**Searching crystals that contain carbon for a chosen mean nearest-neighbour distance**

We look for a crystal with a mean nearest-neighbour distance of 1.543 Å within 0.020 Å among 10 crystals that contain carbon. Each candidate gets its own MACE-MPA-0 calculation in MACE. We start from the known mean atomic mass of all candidates:

<table>
<tr><th>candidate</th><th>mean atomic mass (u)</th></tr>
<tr><td>TiC (rock salt)</td><td>29.9</td></tr>
<tr><td>SiCN2 (Pmn2_1)</td><td>17.0</td></tr>
<tr><td>Si5GeC4 (R3m)</td><td>26.1</td></tr>
<tr><td>Si8Ge3C5 (I-4m2)</td><td>31.4</td></tr>
<tr><td>Zr3Ti3V2C4N4 (P2/m)</td><td>39.0</td></tr>
<tr><td>MoSi3C4 (P3m1)</td><td>28.5</td></tr>
<tr><td>TaNbCN (Pmm2)</td><td>75.0</td></tr>
<tr><td>TaWCN (Cm)</td><td>97.7</td></tr>
<tr><td>Ta3Nb3P4C2 (P-3m1)</td><td>80.8</td></tr>
<tr><td>SiSnC4 (P3m1)</td><td>32.5</td></tr>
</table>

Earlier results for crystals that contain carbon show that those with a higher mean atomic mass mostly have a larger mean nearest-neighbour distance. We use this to guide the choice. We start with MoSi3C4, which gives 1.903 Å. Too high, so we turn to a lower mean atomic mass and pick SiCN2 (17.0 u). The result is 1.543 Å. The answer is SiCN2: its value of 1.543 Å meets the target of 1.543 Å after two runs.